The aim was to find, among 10 films that contain tungsten, one whose surface energy is 3.0 J/m² to within 0.1 J/m². I used PBEsol in Quantum ESPRESSO and calculated one candidate at a time.

For each candidate, the mean nearest-neighbour distance is already known from earlier calculations. I collect these values in the following table.

\begin{tabular}{lrrr}
\hline
candidate & crystal structure & film & mean nearest-neighbour distance (Å) \\
\hline
W3Mo2(001) & C2/m & 10.0 Å & 2.635 \\
Ta2W2Mo(010) & Cm & 6.7 Å & 2.701 \\
TiW2(001) & Fmmm & 13.3 Å & 2.666 \\
NbW(100) & Cmmm & 8.0 Å & 2.669 \\
FeW3(110) & Fm-3m & 8.7 Å & 2.595 \\
Ta2WN3(10-10) & P-62m & 17.9 Å & 2.029 \\
WMoSi2Ge2(100) & C2/m & 12.0 Å & 2.591 \\
SrWO4(001) & I4\_1/a & 11.8 Å & 1.916 \\
WN(11-20) & WC type & 11.4 Å & 2.132 \\
Ta2WMo2(010) & Fmmm & 4.6 Å & 2.607 \\
\hline
\end{tabular}

For films that contain tungsten, earlier results indicate that a larger mean nearest-neighbour distance mostly goes with a higher surface energy, and I chose the candidates with this in mind.

1. For the first candidate, SrWO4(001), the surface energy is 0.5 J/m².
2. That is too low, so I turned next to a crystal with a larger mean nearest-neighbour distance: Ta2W2Mo(010), whose mean nearest-neighbour distance is 2.701 Å. It gives 3.3 J/m².
3. A straight line through the last two results puts the target at a mean nearest-neighbour distance of about 2.617 Å. Of the remaining candidates, Ta2WMo2(010) comes nearest, at 2.607 Å. It gives 3.0 J/m².

So this is the crystal that the search was meant to find, reached after three runs.